The aim of this series is to determine at which strain along [001] under uniaxial stress the volume per atom of Nb2AsP (Imm2) reaches 17.13 Å³, within 0.01 Å³. Calculations with PET-OMat-S in UPET are used to answer this. Only the settings -0.75, 0, +0.75 and +1.5 % are open to calculation in the present work.

The initial run was made at 0 % and produced 17.02 Å³. Because stretching a crystal usually gives it more volume, a value that is too low indicates which side of the range to pursue. The run at +0.75 % was chosen on that basis and yields 17.07 Å³. A linear estimate from the last two results places the target at about +1.65 %. The run was made at +1.5 %, the closest setting available, and yielded 17.13 Å³. The search is therefore complete, having required three runs in total.